Which of 15 crystals of four elements has a minimum direct gap of 5.0 eV, within 0.2 eV? The minimum direct gap is calculated with PBEsol0 in the unnamed plane-wave code, one candidate at a time. Structures used here come from an earlier relaxation with PBE. Candidates listed with their known mean atomic mass:

<table>
<tr><th>candidate</th><th>structure</th><th>mean atomic mass (u)</th></tr>
<tr><td>TaBi2PO8</td><td>Cm</td><td>63.16</td></tr>
<tr><td>Y2SiGeO7</td><td>Cm</td><td>35.50</td></tr>
<tr><td>Sr2MgWO6</td><td>I4/m</td><td>47.94</td></tr>
<tr><td>ZnBe3Se3S</td><td>R3m</td><td>45.17</td></tr>
<tr><td>Ca2ZrHfO6</td><td>I4/m</td><td>44.59</td></tr>
<tr><td>ZnPb2Se2S</td><td>I-4m2</td><td>111.63</td></tr>
<tr><td>Al4GaAs4P</td><td>R3m</td><td>50.83</td></tr>
<tr><td>BaSrTi2O6</td><td>Pmm2</td><td>41.67</td></tr>
<tr><td>Li2TaNbO6</td><td>R3</td><td>38.37</td></tr>
<tr><td>YAl2BiO6</td><td>I-42m</td><td>44.78</td></tr>
<tr><td>Y2TaPO8</td><td>Cm</td><td>43.14</td></tr>
<tr><td>ZnCd3Se3S</td><td>R3m</td><td>83.95</td></tr>
<tr><td>CdCu2GeTe4</td><td>I-4</td><td>102.82</td></tr>
<tr><td>ZrHfGe2O8</td><td>Cm</td><td>45.25</td></tr>
<tr><td>Li2NbBiO6</td><td>R3</td><td>41.18</td></tr>
</table>

Among crystals of four elements, a higher mean atomic mass has mostly gone with a smaller minimum direct gap in earlier results. The choice of the next candidate relies on this, within crystals of four elements only. Starting with ZnPb2Se2S, the calculated minimum direct gap is 2.1 eV. This is too low, so a crystal with a lower mean atomic mass is next: TaBi2PO8, with 63.16 u. It gives 5.0 eV. This matches the target of 5.0 eV within the tolerance, so the crystal is the one looked for.